At what pressure does the band gap of TlPbI2Br (Pmmm) come to 0.598 eV, within 0.030 eV? To find out, we ran WC calculations in FLEUR MaX-R8.1 at several settings. The crystal structures used here had been relaxed beforehand with r2SCAN. Only the settings 0, 0.5, 1, 1.5 and 2 GPa are available for runs, so the search is limited to these.

The first run, at 0 GPa, gives 1.009 eV. Since the extreme setting we began with gave a value that was too high, the search could only proceed in one direction. Running 1 GPa next gave 0.736 eV. A straight line through the last two runs reaches the target at about 1.51 GPa. The nearest available setting is 1.5 GPa, and it gives 0.615 eV. The result is within the tolerance, which completes the search after three runs.

Below, each run mentioned in the text appears once, in the same order as it was made.

| pressure (GPa) | band gap (eV) |
|---|---|
| 0 | 1.009 |
| 1 | 0.736 |
| 1.5 | 0.615 |